Using PBE in VASP 6.6.1, we search for the pressure at which WO3 (P6/mmm) has a band gap of 0.620 eV, to within 0.005 eV. Calculations are available only at 0, 5, 10 and 20 GPa.

Starting at 5 GPa, we obtain 0.654 eV. With the value too high and only one point available, the direction is unclear. A second run at 20 GPa gives 0.726 eV. From the last two runs, a linear estimate puts the target at about −2.1 GPa. The closest available setting is 0 GPa, which gives 0.623 eV. With this, the search for 0.620 eV is complete after three runs.